The question is which of 11 crystals of space group Amm2 has a minimum direct gap of 3.4 eV, within 0.1 eV. I calculate the minimum direct gap with LDA in SIESTA 5.4.2, one candidate at a time. The table below lists the volume per atom of each candidate from earlier calculations.

| candidate | volume per atom (Å³) |
|---|---|
| Zr3HfO8 | 10.8 |
| Na3TaNb2O9 | 12.1 |
| Na5LiS6 | 20.3 |
| CaZn3O4 | 13.0 |
| Ga4AsP3 | 20.4 |
| Zr3TiO8 | 10.5 |
| BaTiO3 | 12.3 |
| Mg7ZnTe2Se6 | 26.8 |
| Al2GaInP4 | 21.2 |
| BaSrZr2O6 | 14.0 |
| Zr3SiO8 | 10.4 |

Earlier results for crystals of space group Amm2 show that those with a larger volume per atom mostly have a smaller minimum direct gap. This relation guides the choice among the candidates. Starting with Na5LiS6, I obtain a minimum direct gap of 1.5 eV. Since the result is below the target, I picked a crystal with a smaller volume per atom: Zr3TiO8, at 10.5 Å³. It gives 2.8 eV. Below the target, so next comes Zr3SiO8, whose volume per atom is smaller at 10.4 Å³. It gives 3.4 eV. This is the crystal I was looking for, so the search ends here.